### Density of NaYBi6 (P4/mmm) as a function of pressure

We search for the pressure that brings the density of NaYBi6 (P4/mmm) to 10.47 g/cm³ within 0.05 g/cm³, using PBEsol in VASP 6.6.1. The setup permits calculations at 0, 1.5, 3, 4.5 and 6 GPa and at no other settings.

We start at 0 GPa and obtain 9.76 g/cm³.

The current result is too low, and pressure raises the density. The search therefore tries 3 GPa next and obtains 10.27 g/cm³.

From the last two runs, a linear estimate gives about 4.2 GPa. The closest setting is 4.5 GPa, and it gives 10.49 g/cm³.

The result lies within the tolerance, which ends the search after three runs.